Finding a target formation energy among crystals that contain barium

The task: find, among 10 crystals that contain barium, a crystal whose formation energy equals −0.4572 eV/atom to within 0.1000 eV/atom. MACE-MPA-0 calculations in MACE handle one candidate at a time.

The table below lists the volume per atom for each candidate, taken from earlier calculations.

```
candidate              volume per atom (Å³)
BaSrSn (Imm2)                          43.1
Ba2TaBiO6 (C2/m)                       16.3
Ba3Nb2SnO9 (P6_3/mmc)                  17.1
BaNbAsO6 (P312)                        15.4
BaNaHfBiO6 (F-43m)                     14.8
BaMg2 (P6_3/mmc)                       33.7
Ba3TaNbO8 (R3m)                        18.4
Ba2TaAlO6 (Fm-3m)                      13.0
BaCaAlRuO6 (F-43m)                     12.0
Ba2Zr2Te3Se3 (P-6m2)                   32.3
```

Among crystals that contain barium, a larger volume per atom mostly goes with a higher formation energy, according to earlier results. This guides our choice of candidates.

The search begins with BaNaHfBiO6 and obtains −2.3634 eV/atom. The value lies below the target, so the next candidate has a larger volume per atom: Ba2Zr2Te3Se3 at 32.3 Å³, giving −1.3876 eV/atom. That is too low, so we take a crystal with a larger volume per atom: BaSrSn, with 43.1 Å³. It gives −0.4865 eV/atom. That matches the target −0.4572 eV/atom within the tolerance, and the search stops at this crystal after three runs.